**Finding the shear strain between [100] and [010] at which K2Na2H4SeS3 (Cm) reaches a target mean nearest-neighbour distance**

At which shear strain between [100] and [010] does the mean nearest-neighbour distance of K2Na2H4SeS3 (Cm) reach 1.858 Å, within 0.001 Å? We answer this with r2SCAN calculations in the unnamed plane-wave code. The available settings are 0, +2.25, +4.5 and +6.75 %. Runs at any other setting are not possible.

We begin with +2.25 % and obtain 1.861 Å.

The result is too high, and one run cannot tell us which way to move. At +4.5 % we get 1.854 Å.

There is no setting between +2.25 % and +4.5 %. The target, 1.858 Å, falls between their results, but neither is close enough. The best we can do is +2.25 %, which gives 1.861 Å. If the value changed linearly between the two, it would reach the target at about +3.2 %.